This part of the data set asks at which pressure the density of Si3GeSnC3 (P3m1) reaches 4.595 g/cm³, within 0.020 g/cm³. The answer comes from calculations with GFN1-xTB in tblite. The settings covered by the runs are 0, 3, 6, 9 and 12 GPa. No other settings can be checked with this data.

At 6 GPa, the first calculation gives 4.781 g/cm³. We know that pressure raises the density. With the value so far too high, the next run is placed at 3 GPa. It gives 4.692 g/cm³. From a straight line through the last two points, the target lies at about −0.3 GPa. The run at 0 GPa, which is closest to that, gives 4.597 g/cm³. That lies close enough to the target of 4.595 g/cm³, so no further runs are needed.